**Searching crystals that contain germanium for a target effective electron mass**

Using PBE in VASP, we calculate the effective electron mass of 11 crystals that contain germanium one after the other until one of them comes within 0.03 mₑ of 0.17 mₑ. We start from results that are already available. Earlier calculations give the following values of band gap for the candidates.

```json
[
  {"candidate": "Mg2Ge2As3P", "structure": "C2", "band gap (eV)": 0.8},
  {"candidate": "Ga2Cd3GeO8", "structure": "Cm", "band gap (eV)": 0.4},
  {"candidate": "GeSnO4", "structure": "Pnc2", "band gap (eV)": 1.0},
  {"candidate": "Hf2Ge3SnN8", "structure": "Pm", "band gap (eV)": 1.1},
  {"candidate": "Hf3Ge3N8", "structure": "Imm2", "band gap (eV)": 0.8},
  {"candidate": "Sc4GeO8", "structure": "C2/m", "band gap (eV)": 3.2},
  {"candidate": "MgZnGe2O6", "structure": "R3", "band gap (eV)": 2.7},
  {"candidate": "MgZnGeO4", "structure": "Imma", "band gap (eV)": 1.8},
  {"candidate": "Zn5Ge3O8", "structure": "Pm", "band gap (eV)": 1.5},
  {"candidate": "RbKAl2Ge2O8", "structure": "P3", "band gap (eV)": 3.7},
  {"candidate": "Li4Zr2SiGeO10", "structure": "P-4m2", "band gap (eV)": 4.4}
]
```

Earlier results suggest a useful rule for crystals that contain germanium: those with a larger band gap mostly have a larger effective electron mass. The search followed this rule.

Our first candidate, Sc4GeO8, gives an effective electron mass of 0.76 mₑ. To bring the value down, we take Mg2Ge2As3P, which has a smaller band gap (0.8 eV). This gives 0.08 mₑ. A linear estimate from the last two results gives a band gap of about 1.1 eV. The closest remaining candidate is Hf2Ge3SnN8, at 1.1 eV. It gives 0.26 mₑ. A straight-line estimate through the latest two results gives a band gap of about 1.0 eV. Of the candidates not yet calculated, GeSnO4 lies nearest, at 1.0 eV, and yields 0.16 mₑ. This crystal therefore meets the requirement, which completes the search after four runs.